**Finding a crystal with a chosen formation energy among crystals of space group Cm**

Here we search among 10 crystals of space group Cm for a formation energy of −2.272 eV/atom. A result within 0.040 eV/atom counts as a match. We calculate the candidates one after another with SCAN+rVV10 in VASP.

The table below lists the mean nearest-neighbour distance of each candidate, known from earlier calculations.

\begin{tabular}{lr}
\hline
candidate & mean nearest-neighbour distance (Å) \\
\hline
MgZn2Al3Sb3Te3 & 2.6427 \\
MgCu2SiSe3S & 2.2696 \\
Bi2TeSe2 & 2.9307 \\
AlGa2InO6 & 1.8777 \\
MgAu2SiSe3S & 2.2995 \\
Li2MgSiSe3S & 2.2976 \\
Mg4Te3S & 2.6183 \\
Mg4TeS3 & 2.4823 \\
Mg2TeS & 2.5361 \\
TiTeS & 2.5363 \\
\hline
\end{tabular}

Among crystals of space group Cm, a larger mean nearest-neighbour distance mostly goes together with a higher formation energy, as earlier results show. This gives us a useful hint for choosing the next candidate.

Our first choice is MgZn2Al3Sb3Te3, and the calculation gives −0.378 eV/atom. Since the value exceeds the target, the next candidate should have a smaller mean nearest-neighbour distance. The calculation for AlGa2InO6, whose mean nearest-neighbour distance is 1.8777 Å, gives −2.273 eV/atom. That is within the tolerance, which means we have found the crystal we wanted.